We want the strain along [100] under uniaxial stress at which SiGe2Pb (Pmm2) has a mean nearest-neighbour distance of 2.570 Å, give or take 0.001 Å. I used PBE in CP2K to find it. At the moment the only settings I can compute are -1.6, -0.8, 0, +0.8 and +1.6 %.

At 0 %, the first result is 2.561 Å. Right now the value is too low. Since stretching a crystal usually moves its atoms apart, I moved to +0.8 %. The value there is 2.566 Å.

A linear estimate through the last two runs points to about +1.44 %. +1.6 % is the nearest setting available, and it gives 2.571 Å. This one is within the tolerance. The search is finished.

Here are all the runs, in the order I made them.

```
strain (%),mean nearest-neighbour distance (Å)
0,2.561
0.8,2.566
1.6,2.571
```